Of 15 crystals that contain selenium, which reaches a longitudinal speed of sound of 3.298 km/s, within 0.050 km/s? Calculations with SevenNet-0 in SevenNet 0.13.0 answer this, one candidate at a time. Earlier calculations provide the volume per atom listed below for each candidate.

```
candidate,structure,volume per atom (Å³)
LiTaSe2,P6_3/mmc,18.481
ZnCd3Se4,P-43m,28.294
Zn5HgSe2S4,P3m1,22.418
Hg4Se3S,P-43m,29.877
Sn4Te2SeS,C2/m,29.403
AlAuTeSe,R3m,28.431
Al2TeSeS,Cc,28.269
BaSe,rock salt,36.829
Eu2SeO,R-3m,22.316
YAgSeO,R3m,18.546
MgCdSe2,P-4m2,28.404
MgZn3Se4,Pm-3m,19.855
HfTiSe4,Pc,23.161
Ga4Ge2SeS,I-4,23.666
Cd4Te2SeS,Pm,32.092
```

The choice is guided by earlier results for crystals that contain selenium: a larger volume per atom usually comes with a lower longitudinal speed of sound.

Starting with LiTaSe2 gives a longitudinal speed of sound of 3.477 km/s.

Too high. Next is a crystal with a larger volume per atom: Eu2SeO, at 22.316 Å³. It gives 3.512 km/s.

Contrary to the rule of thumb, the result for Eu2SeO moved away from the target, which shows that volume per atom is not all that counts. Since the value exceeds the target, we move to a larger volume per atom and take Ga4Ge2SeS, whose volume per atom is 23.666 Å³. The result is 3.421 km/s.

The value lies above the target, so Al2TeSeS is chosen for its larger volume per atom, 28.269 Å³. It yields 3.320 km/s.

This is within the tolerance, and the search stops at this crystal after four runs.